The task is to find the biaxial strain in the (10-10) plane at which Co5CuAg6 (P3m1) has a volume per atom of 14.049 Å³. A result within 0.030 Å³ counts. We use PBE in VASP 6.6.1. Our choice is limited to -3.6, -2.4, -1.2 and 0 %. Any other setting is outside what we can compute.

We begin with a run at -2.4 %. It returns 14.219 Å³.

So far the value is too high. Since stretching a crystal usually gives it more volume, the search moves to -3.6 %. That run gives 14.050 Å³. This is within the tolerance, and the search ends. In total we made two runs.